**Maximum atomic spin moment of LaTbCo4 (F-43m) as a function of share of Co replaced by Fe**

The task is to find the share of Co replaced by Fe at which the maximum atomic spin moment of LaTbCo4 (F-43m) reaches 5.84 μB, within 0.01 μB. PBEsol calculations in the unnamed plane-wave code provide the answer. We can run calculations only at 0, 25, 50, 75 and 100 %.

We start at 50 % and obtain 5.78 μB. That lies below the target. One run cannot show which way to move, so the next run goes to 0 % and gives 5.84 μB. This lies within the tolerance around the target of 5.84 μB, so the search stops after two runs.